The question is at which pressure the volume per atom of MnCo2Si (Heusler) reaches 10.57 Å³, within 0.02 Å³. I answer it with PBEsol calculations in VASP. The available runs cover 0, 2.5, 5 and 7.5 GPa, with nothing in between.

My first run is at 2.5 GPa. It gives 10.63 Å³. At this point the result is too high, and pressure lowers the volume per atom. That points to 7.5 GPa, and the run there gives 10.44 Å³. Going by a straight line through the last two points, the target lies at about 4.1 GPa. So I take 5 GPa, the nearest setting, which gives 10.53 Å³. Although 10.57 Å³ falls between the results for the neighbouring settings 2.5 GPa and 5 GPa, neither of them comes within the tolerance, so the search ends without a match. Of the two, 5 GPa comes closest with 10.53 Å³, and interpolating linearly between them puts the target near 4.0 GPa.